Matching a target effective hole mass of TiO2 (I4_1/amd) through adjustment of the biaxial strain in the (001) plane

At which biaxial strain in the (001) plane does the effective hole mass of TiO2 (I4_1/amd) come to 1.551 mₑ, within a tolerance of 0.005 mₑ? Calculations with r2SCAN, carried out in VASP 6.6.1, are used to answer this. Prior to these calculations, the crystal structures were relaxed with PBE. Runs were possible at -1.2, 0, +1.2 and +2.4 % only, and the discussion below is confined to these settings.

The first calculation, at 0 %, gives 1.488 mₑ. Because the value is too low and one run does not show which way to move, a second setting, +2.4 %, is tried. The result there is 1.443 mₑ.

The value moved away from the target, so the next calculation is made on the opposite side, at -1.2 %. It gives 1.553 mₑ. The deviation from the target is within the tolerance. The search is accordingly complete after three runs. An interpolation between the runs places the exact value of 1.551 mₑ at approximately -1.16 %.

The runs described above are collected in the table below, in the order in which they were carried out.

<table>
<tr><th>strain (%)</th><th>hole mass (mₑ)</th></tr>
<tr><td>0</td><td>1.488</td></tr>
<tr><td>2.4</td><td>1.443</td></tr>
<tr><td>-1.2</td><td>1.553</td></tr>
</table>